## Dependence of the volume per atom of Cd4Te2SeS (Cm) on the share of Cd replaced by Zn

The aim here is to find the share of Cd replaced by Zn that gives Cd4Te2SeS (Cm) a volume per atom of 29.3 Å³ within 0.2 Å³. All calculations were done with Stillinger-Weber in LAMMPS 22 Jul 2025. Only 0, 12.5, 50, 87.5 and 100 % can be used as settings.

I started at 0 %, which gives 29.9 Å³. First run: an extreme setting, and the value is too high. There is nothing further out in that direction, so the search moves the other way. 12.5 % gives 29.2 Å³. This falls within the tolerance, which ends the search after two runs. By interpolation between the runs, the value of exactly 29.3 Å³ corresponds to roughly 10.7 %.